We want to know at which biaxial strain in the (001) plane the volume per atom of BAs (zinc blende) comes to 13.39 Å³, allowing 0.05 Å³ either way. PBEsol calculations in VASP will tell us. You can only run the calculation at the following settings: -2.4, -1.2, 0, +1.2 and +2.4 %.

At 0 %, the first calculation gives 13.63 Å³. So far the value is too high. Since stretching a crystal usually gives it more volume, the next run uses -2.4 %, which gives 13.15 Å³. Drawing a straight line through the last two results, we expect the target at about -1.2 %. We run at the closest available setting, -1.2 %, and get 13.39 Å³. This is within the tolerance, so the search ends here.